Which of the crystals of space group P-3m1 that contain selenium meets a target Young's modulus?

Which of 9 crystals of space group P-3m1 that contain selenium has a Young's modulus of 45.80 GPa, within 1.00 GPa? To answer this, the Young's modulus is calculated candidate by candidate at the PBE level using the unnamed plane-wave code.

Earlier calculations provide the formation energy for every candidate, as summarised in the following table.

| candidate | formation energy (eV/atom) |
|---|---|
| SnPb2Se3 | −0.522 |
| Cd2SnSe3 | −0.476 |
| Hg2PbSe2S | −0.183 |
| SnPb2Te2Se | −0.417 |
| Zn2PbSe2S | −0.429 |
| Mg2SnSe3 | −0.934 |
| Mg2PbSe2S | −1.016 |
| MgPb2Te2Se | −0.592 |
| Cd2PbSe2S | −0.509 |

The choice of candidates is guided by the observation, from earlier results for crystals of space group P-3m1 that contain selenium, that a higher formation energy tends to coincide with a lower Young's modulus.

For the first candidate, Zn2PbSe2S, the calculated Young's modulus is 65.70 GPa. As this exceeds the target, a crystal with a higher formation energy is chosen next: Hg2PbSe2S, with −0.183 eV/atom, which gives 44.09 GPa. Since the result lies below the target, the next candidate should have a lower formation energy. The choice is SnPb2Te2Se (−0.417 eV/atom), giving 64.53 GPa. The search concludes without identifying a suitable crystal. The data gathered so far, together with the search criterion, place the required formation energy in the range −0.417 eV/atom to −0.183 eV/atom, yet no candidate still awaiting calculation lies in this range. The nearest value, 44.09 GPa, belongs to Hg2PbSe2S.